## Finding a target elastic constant C12 among crystals of space group P4/mmm that contain gold

10 crystals of space group P4/mmm that contain gold. Looking for an elastic constant C12 of 89.23 GPa (within 3.00 GPa). One calculation per candidate, PET-OMat-S in UPET 0.3.1.

Each candidate already has a calculated formation energy. The values are below.

```
candidate,formation energy (eV/atom)
Zn2CrAu,0.028
La2CuAu,-0.462
AuPd2Sn,-0.374
NiAg2Au4Pt,0.027
TiAg2Au,0.003
Zn2AuRe,0.102
In4AuPd,-0.344
Cs2InAuI6,-0.931
Li2TiAu,-0.044
InAuPd2,-0.443
```

Earlier results on crystals of space group P4/mmm that contain gold: formation energy and elastic constant C12 mostly rise together. A higher formation energy usually means a higher elastic constant C12. This guides which candidate to try.

1. Started with In4AuPd. Got 36.96 GPa.
2. Under target, so higher formation energy next. Candidate Zn2AuRe, formation energy 0.102 eV/atom. Result: 138.61 GPa.
3. Linear estimate: formation energy near -0.115 eV/atom. Nearest remaining candidate is Li2TiAu, at -0.044 eV/atom. Got 50.12 GPa.
4. From the last two results, a straight line points to a formation energy of about 0.021 eV/atom. Ran NiAg2Au4Pt (0.027 eV/atom): 60.33 GPa.
5. Too low a result points to a higher formation energy, and Zn2CrAu, at 0.028 eV/atom, is calculated next, yielding 90.92 GPa.

The crystal we looked for is found. The search ends.